Goal: find the biaxial strain in the (0001) plane at which Sr2NCl (R-3m) has a volume per atom of 23.098 Å³, within 0.060 Å³. We use CHGNet 0.3.0+D3(BJ) calculations in the chgnet package. Values are available at -2, -1, 0, +1 and +2 %. Other settings have no entries.

First run: at 0 %, 22.550 Å³. The last value was too low. It is known that stretching a crystal usually gives it more volume. The next run therefore uses +2 %, and the result is 23.122 Å³. This is close enough to 23.098 Å³. The search is complete.